### Screening crystals that contain indium for a chosen value of the density

Calculations with PBEsol in VASP 6.6.1 are used, one candidate at a time, to find which of 8 crystals that contain indium has a density of 4.850 g/cm³ to within 0.100 g/cm³.

Already known for all candidates, the mean atomic mass is collected in the table below.

| candidate | structure | mean atomic mass (u) |
|---|---|---|
| InAuPdSb | P3m1 | 135 |
| Sc6AlInN8 | Pmm2 | 33 |
| AlGa2In3N6 | Amm2 | 50 |
| Ti4AlInN2 | P-6m2 | 45 |
| Ce3In | Cu3Au type | 134 |
| InB3N4 | P-43m | 25 |
| In2CdSnAs2P2 | Fmm2 | 84 |
| In4CdP4Se | R3m | 77 |

The choice of the next candidate draws on earlier results for crystals that contain indium: there, a higher mean atomic mass mostly accompanies a higher density.

For Ti4AlInN2, the first candidate, the density comes out as 5.573 g/cm³. Since the value is too high, a crystal with a lower mean atomic mass is chosen next. This is Sc6AlInN8, with 33 u, and it gives 4.919 g/cm³. Since the result is close enough to the target of 4.850 g/cm³, this is the crystal sought, found after two runs.